**A target electron affinity sought within films with (11-20) faces**

From a set of 8 films with (11-20) faces, a crystal with an electron affinity of 4.11 eV (tolerance 0.05 eV) is sought. The calculations are carried out with PBEsol in SIESTA 5.4.2, for one candidate at a time. Relaxation of the crystal structures had been carried out beforehand with PBE. Earlier calculations provide the band gap for every candidate, as given in the following table.

| candidate | crystal structure | film | band gap (eV) |
|---|---|---|---|
| SnGeSiC(11-20) | R3m | 7.5 Å | 0.167 |
| Mg4TeSe3(11-20) | R3m | 4.3 Å | 3.082 |
| Ge2SnTe2Se(11-20) | P3m1 | 8.5 Å | 0.745 |
| SrCd2Sb2(11-20) | P-3m1 | 4.8 Å | 1.440 |
| Ge2Sn(11-20) | P3m1 | 4.3 Å, H-capped | 1.615 |
| AlGaAsN(11-20) | R3m | 5.3 Å | 0.506 |
| AlIn2Sb2As(11-20) | P3m1 | 9.0 Å | 0.961 |
| RbLuSO(11-20) | R3m | 3.7 Å | 2.977 |

For films with (11-20) faces, previous results show a tendency for the electron affinity to be smaller where the band gap is larger. This is used to guide the search.

The search begins with AlGaAsN(11-20), for which the calculated electron affinity is 4.30 eV. That is too high, so the next candidate has a larger band gap: Ge2SnTe2Se(11-20), at 0.745 eV. It gives 4.08 eV. The result is within the tolerance, and the search ends with this crystal.